Using GPAW 26.7.0 with r2SCAN, runs at several values of the share of Se replaced by S are made until the formation energy of Tl3AsSe3 (R3m) is within 0.0020 eV/atom of −0.4067 eV/atom. Runs are available only at the following settings: 0, 33.3, 66.7 and 100 %.

A first run at 33.3 % yields −0.3832 eV/atom.

Too high so far. To find out which way to move, a second run is done at 0 %, with a result of −0.3746 eV/atom.

Wrong direction. Switching to the other side, the run at 100 % gives −0.4062 eV/atom.

That is within the tolerance, so the search ends here.